Using PBEsol in GPAW 26.7.0, candidates from 11 crystals that contain germanium are calculated one after another to find a density of 14.22 g/cm³, within 0.40 g/cm³. For every candidate, the known mean atomic mass is given in the following table.

```
candidate   structure  mean atomic mass (u)
Pt6SiGe3         C2/m                 141.6
Al8Ge3C3         C2/m                  33.6
Ti2GeSnO8        Cmm2                  34.6
CoNiSi2Ge2       P4mm                  53.2
SiGe2Sn           R3m                  73.0
Ge3As4          Fd-3m                  73.9
K2GeF6          Fm-3m                  29.4
Ir4Si3Ge           R3                 115.7
WSiGe          P4/nmm                  94.9
Co2NiGe6        P-3m1                  68.0
SiGeN2O            Cm                  28.9
```

For crystals that contain germanium, earlier results point to a link: a higher mean atomic mass usually comes with a higher density. The search uses this as a guide.

The first candidate is Ge3As4, with a density of 5.56 g/cm³.

Too low. Next comes Pt6SiGe3, whose mean atomic mass is higher, at 141.6 u, and its result is 15.01 g/cm³.

This is too high, so a crystal with a lower mean atomic mass is next: Ir4Si3Ge, with 115.7 u. It gives 14.21 g/cm³.

Its value matches the target of 14.22 g/cm³ within the tolerance, so the search ends here.